### Identifying, among indium-doped crystals, a crystal with the required change in volume per atom

There are 15 indium-doped crystals to choose from, and the aim is a change in volume per atom of 1.222 %, within 0.200 %. Each candidate's change in volume per atom is computed separately at the r2SCAN level in the unnamed plane-wave code. Previous calculations provide the distance to the site's neighbours for all of the candidates. These values are given below.

| candidate | crystal structure | defect | mean distance to neighbours (Å) |
|---|---|---|---|
| MnRhSb | half-Heusler | In-doped, cell of 24 atoms | 2.685 |
| MgCu2SiS4 | Pmn2_1 | In-doped, cell of 32 atoms | 2.442 |
| GeNi2O4 | spinel | In-doped, cell of 28 atoms | 2.147 |
| Si3GeO8 | P2/m | In-doped, cell of 48 atoms | 2.049 |
| Zn2CdSe3 | P3m1 | In-doped, cell of 36 atoms | 2.707 |
| CrReO4 | P-43m | In-doped, cell of 48 atoms | 2.396 |
| Zn3N2 | Ia-3 | In-doped, cell of 40 atoms | 2.188 |
| CaSc2O4 | Cmcm | In-doped, cell of 42 atoms | 2.281 |
| AlGa5N6 | Cm | In-doped, cell of 48 atoms | 2.105 |
| WSi2 | P6_222 | In-doped, cell of 27 atoms | 2.710 |
| SiGe3 | P-4m2 | In-doped, cell of 64 atoms | 2.566 |
| Y2CdS4 | spinel | In-doped, cell of 28 atoms | 2.583 |
| SiGe4SnN8 | I-4 | In-doped, cell of 28 atoms | 2.103 |
| Y2Al3SiSn | Cm | In-doped, cell of 28 atoms | 2.941 |
| Al3Ru2 | I4/mmm | In-doped, cell of 45 atoms | 2.826 |

The choice is guided by earlier results for indium-doped crystals, in which the change in volume per atom is mostly smaller where the distance to the site's neighbours is larger.

We begin with In-doped Zn3N2, which gives 2.396 %. As the result exceeds the target, the next candidate should have a larger distance to the site's neighbours. In-doped CrReO4, with 2.396 Å, yields 4.442 %. That In-doped CrReO4 moves the result away from the target indicates that the distance to the site's neighbours is only a partial guide. The search is continued. Being too high, the result points towards a larger distance to the site's neighbours. The choice falls on In-doped Y2Al3SiSn (2.941 Å), which gives -0.003 %. The two most recent results, taken as lying on a straight line, indicate a distance to the site's neighbours of approximately 2.791 Å. In-doped Al3Ru2, with 2.826 Å, is closest to this and yields 1.194 %. This is the crystal that was looked for, and no further candidates need be examined.